Finding among crystals that contain copper a crystal with a given shear modulus

This search looks among 9 crystals that contain copper for one whose shear modulus equals 13.1 GPa, within 2.0 GPa. Candidates are calculated one after the other with SevenNet-0 in SevenNet 0.13.0. For each candidate, the mean nearest-neighbour distance is already known from previous calculations and is listed below.

```
candidate           structure  mean nearest-neighbour distance (Å)
Al4CdCuO8               F-43m                               1.9563
ZnCu                CsCl type                               2.5639
NdCuO3       cubic perovskite                               2.0758
CaCuSe2                P4/mmm                               2.6037
Al3Co2CuRu2              P2/m                               2.5157
Mg3Cu5O8                   Pm                               1.9668
BaCuO3               P6_3/mmc                               2.1255
V3Cu2                  I4/mmm                               2.5527
In3Cu5                  P-6m2                               2.5593
```

In earlier results for crystals that contain copper, the shear modulus mostly falls as the mean nearest-neighbour distance rises, so that a larger mean nearest-neighbour distance goes with a lower shear modulus. The candidates are chosen accordingly.

Starting with Al4CdCuO8, the calculated shear modulus is 53.4 GPa. The last result exceeds the target, so V3Cu2 is calculated next, with a larger mean nearest-neighbour distance of 2.5527 Å. It gives 44.4 GPa. To bring the value down, the next candidate should have a larger mean nearest-neighbour distance. The choice is ZnCu, at 2.5639 Å, which gives 13.9 GPa. This value matches 13.1 GPa within the tolerance, so this crystal is the one that was looked for.